Screening crystals that contain gallium by band gap

We search among 9 crystals that contain gallium for one with a band gap of 3.84 eV within 0.08 eV, computing one candidate at a time with G0W0@PBE in VASP 6.6.1. We first relax all structures with PBEsol and then run the calculations on them.

The following table gives the known mean atomic mass of each candidate:

| candidate | structure | mean atomic mass (u) |
|---|---|---|
| Al2GaInSe6 | P1 | 71 |
| InGaZnO4 | R3m | 45 |
| Sc5GaN6 | P-6m2 | 32 |
| Al2GaInP4 | Pm | 45 |
| AlGa2BN4 | Pm | 29 |
| Ga3InP4 | P-43m | 56 |
| Ga3AlN4 | Pm-3m | 37 |
| ScAl2GaN4 | P-42m | 28 |
| AlGaCu2O4 | P-3m1 | 36 |

Among crystals that contain gallium, a higher mean atomic mass has mostly gone together with a smaller band gap in earlier results, and the search makes use of this. Candidate one is Ga3InP4, which yields 1.95 eV. Since the result is too low, we go to a lower mean atomic mass: ScAl2GaN4, at 28 u, gives 4.20 eV. A linear estimate from the last two results places the target near a mean atomic mass of 32 u. We take Sc5GaN6, the closest remaining candidate at 32 u, and obtain 2.13 eV. A straight line through the two latest results points to a mean atomic mass near 29 u. Of the candidates left, AlGa2BN4 (29 u) fits best. It gives 3.86 eV. That is within the tolerance, so the search has found its crystal.